Finding the biaxial strain in the (0001) plane that gives Zr5Al2C3 (R-3m) a set density of states near the Fermi level

The aim is to find the biaxial strain in the (0001) plane that gives Zr5Al2C3 (R-3m) a density of states near the Fermi level of 0.396 states/eV per atom, to within 0.005 states/eV per atom. We run calculations with vdW-DF-cx in SIESTA 5.4.2 to find it. The relaxation of the structures was done beforehand, with PBEsol. The runs are limited to -4.5, -3, -1.5 and 0 %.

We begin with a run at 0 %. It gives 0.299 states/eV per atom. The search started at one end of the range, and the result was too low. That leaves only the settings on one side. I chose −3 % for the next run. The result was 0.338 states/eV per atom.

The direction was right, but the step was too small. A run at −4.5 %, further along, gives 0.397 states/eV per atom. This is within the tolerance of the target, so the search ends.